# Search of crystals of two elements for a given maximum zone-centre phonon frequency without LO shift

Target: a maximum zone-centre phonon frequency without LO shift of 1237.4 cm⁻¹ within 10.0 cm⁻¹, among 15 crystals of two elements. Each candidate is calculated in turn with Tersoff in LAMMPS. Values of mean nearest-neighbour distance for the candidates, taken from earlier calculations:

```
candidate    structure  mean nearest-neighbour distance (Å)
Si2Ge             C2/m                               2.3674
Si3Ge           Pmc2_1                               2.3647
Si2Ge            I-4m2                               2.3773
SiGe3           P2_1/m                               2.4103
Si3Ge           Pmn2_1                               2.3628
GaAs       zinc blende                               2.4477
SiO2            P6_222                               1.6379
Si7Ge5            P3m1                               2.3778
SiGe5            P-3m1                               2.4227
GaN        zinc blende                               1.9479
SiGe7             Amm2                               2.4253
Si5Ge             P3m1                               2.3588
Si5Ge            I-4m2                               2.3616
Si3Ge              R3m                               2.3640
Si11Ge              C2                               2.3556
```

In earlier results for crystals of two elements, the maximum zone-centre phonon frequency without LO shift is mostly lower where the mean nearest-neighbour distance is larger. Candidates are chosen accordingly. For Si2Ge (C2/m), the first candidate, the maximum zone-centre phonon frequency without LO shift is 531.8 cm⁻¹. Since the value is too low, the search moves to a smaller mean nearest-neighbour distance: SiO2 (1.6379 Å), giving 1241.4 cm⁻¹. The value falls inside the tolerance, so the search stops with this crystal.